**Screening crystals of space group P-3m1 that contain oxygen for a given elastic constant C44**

The question here is which of 14 crystals of space group P-3m1 that contain oxygen has an elastic constant C44 of 37 GPa, within 4 GPa. The elastic constant C44 was calculated with SevenNet-0 in SevenNet, for one candidate at a time.

Earlier calculations give the formation energy of every candidate. These values are collected in the table below.

```
candidate,formation energy (eV/atom)
LaCe2O3,-2.900
Zr2NbO6,-2.970
Ba3SeO2,-2.307
LaTiAl2O6,-2.932
ScAlCu2O4,-2.193
LuYAl2O6,-3.311
Ca3SeO2,-2.477
Zr2GeO6,-2.541
Sr3Hf2TaO9,-3.214
ScInCu2O4,-1.791
SnSiO4,-1.861
YbYAl2O6,-2.974
ScGaCu2O4,-1.860
La2YScO6,-3.192
```

In earlier results for crystals of space group P-3m1 that contain oxygen, the formation energy and the elastic constant C44 mostly move in opposite directions, so that a higher formation energy goes with a lower elastic constant C44. We use this to pick candidates. We started with YbYAl2O6, which gives 66 GPa. The value lies above the target. A crystal with a higher formation energy is therefore next: Ca3SeO2, whose formation energy is -2.477 eV/atom. It gives 48 GPa. Fitting a straight line to the last two results gives a formation energy of about -2.173 eV/atom for the target. The next candidate is ScAlCu2O4 (-2.193 eV/atom), the nearest one remaining, which gives 25 GPa. From the last two results, a straight line suggests a formation energy of about -2.341 eV/atom. The nearest candidate still available is Ba3SeO2, with -2.307 eV/atom, and its result is 30 GPa. Taken together, the results so far and the rule that guided the search place the wanted crystal at a formation energy between -2.477 eV/atom and -2.307 eV/atom. None of the candidates not yet computed falls within this interval, so the search ends here. The closest result was obtained for Ba3SeO2, at 30 GPa.